At which biaxial strain in the (0001) plane does the in-plane stress of GeSb4Te7 (P-3m1) reach -1.7 GPa, within 0.2 GPa? This is answered with rev-vdW-DF2 calculations in VASP 6.6.1. The accessible settings are limited to -2.4, -1.2, +1.2 and +2.4 %, and no intermediate values can be run.

The first run, at +1.2 %, gives 0.8 GPa. At this stage the value is too high. Given that more stretching needs more tensile stress, -1.2 % is the setting to try next, and it gives -0.9 GPa.

Next, a linear estimate through the last two runs gives about -2.3 %, so the run is made at -2.4 %, the nearest available. It gives -1.8 GPa. This meets the target of -1.7 GPa within the tolerance, and no further runs are needed after three runs.

Below, each run described above appears in the sequence in which it was performed.

| strain (%) | in-plane stress (GPa) |
|---|---|
| 1.2 | 0.8 |
| -1.2 | -0.9 |
| -2.4 | -1.8 |